# Thickness of a film with (110) faces and the electron affinity of LiCl (rock salt): locating a target value

Find the thickness of a film with (110) faces for which the electron affinity of LiCl (rock salt) equals 1.581 eV, within 0.008 eV. The calculations use PBE+D3(BJ) and run in ABINIT. The crystal structures were relaxed beforehand with PBE. The runs can be done at 3.6, 9.1, 14.6 and 20 Å. No other settings are possible.

At 14.6 Å, the first calculation gives 1.602 eV. The value exceeds the target. A second point is needed to see the trend. At 3.6 Å we get 1.837 eV.

Wrong direction. Next is 20 Å, on the other side, which gives 1.583 eV. This value is close enough to the target of 1.581 eV. The search stops here.

We now collect the runs in one table. They appear in the order in which they were made.

\begin{tabular}{lr}
\hline
thickness (Å) & electron affinity (eV) \\
\hline
14.6 & 1.602 \\
3.6 & 1.837 \\
20 & 1.583 \\
\hline
\end{tabular}